Formation energy among crystals that contain zirconium

The candidates are 11 crystals that contain zirconium. The goal is a formation energy of -1.63 eV/atom, within 0.07 eV/atom. We calculate the formation energy of one candidate after another, with revPBE in Quantum ESPRESSO.

The table below gives the mean nearest-neighbour distance for each candidate. The values come from earlier calculations.

| candidate | structure | mean nearest-neighbour distance (Å) |
|---|---|---|
| Zr6SiSnB | P-6 | 2.7269 |
| Zr3Si | Cu3Au type | 3.0617 |
| ZrNiRuSi2 | I-4m2 | 2.4641 |
| ZrC | rock salt | 2.3604 |
| Zr3Hf | Cu3Au type | 3.2140 |
| ZrPtRuSi2 | I-4m2 | 2.4976 |
| Zr3Al | Cu3Au type | 3.1122 |
| ZrHfC2 | P4/mmm | 2.3475 |
| ZrO | rock salt | 2.3097 |
| ZrO2 | P4_2/nmc | 2.0764 |
| ZrRu | CsCl type | 2.8424 |

Earlier results for crystals that contain zirconium help here. In these, the formation energy is mostly higher when the mean nearest-neighbour distance is larger.

1. The calculation for ZrRu comes first. It gives a formation energy of -0.65 eV/atom.
2. The value is too high. A smaller mean nearest-neighbour distance should help, so we try ZrNiRuSi2 (2.4641 Å). It gives -0.77 eV/atom.
3. The result is above the target. We pick a crystal with a smaller mean nearest-neighbour distance. This is ZrO, at 2.3097 Å. It gives -2.10 eV/atom.
4. A straight line through the last two results puts the target at a mean nearest-neighbour distance of about 2.3643 Å. Of those left, ZrC comes nearest, with 2.3604 Å. It gives -0.92 eV/atom.
5. That is too high. So a crystal with a smaller mean nearest-neighbour distance is next: ZrHfC2, with 2.3475 Å. It gives -0.95 eV/atom.

Result: no crystal found. The runs so far and the search rule place the mean nearest-neighbour distance between 2.3097 Å and 2.3475 Å. No untried candidate lies in that range. The closest value came from ZrO, with -2.10 eV/atom.